The task was to find which of 11 crystals of space group P3m1 had a density of 5.364 g/cm³, within 0.090 g/cm³. The density was calculated with PBE+D3 in SIESTA 5.4.2 for one candidate at a time.

The known mean atomic mass of each candidate is given below.

```
candidate  mean atomic mass (u)
Al4Se3S                      47
In4Se3S                      91
In2SbAs                     107
Ga4Se3S                      68
AlIn2Sb3                    104
InAuTeSe                    130
ZnHgSe2                     106
Cd2HgTe3                    135
MgCd3Te4                    109
ZnPbTe2                     132
ZnCdTe2                     108
```

The choice of the next candidate followed earlier results for crystals of space group P3m1, in which a higher mean atomic mass was mostly accompanied by a higher density.

The calculation for the first candidate, Al4Se3S, gave 3.181 g/cm³.

The result was below the target, and we moved to a higher mean atomic mass with AlIn2Sb3 (104 u), which gave 5.084 g/cm³.

Drawing a straight line through the last two results gave a mean atomic mass of about 112 u for the target. We chose MgCd3Te4, whose mean atomic mass of 109 u was nearest among those left, and obtained 5.301 g/cm³.

This was the crystal in question, found after three runs.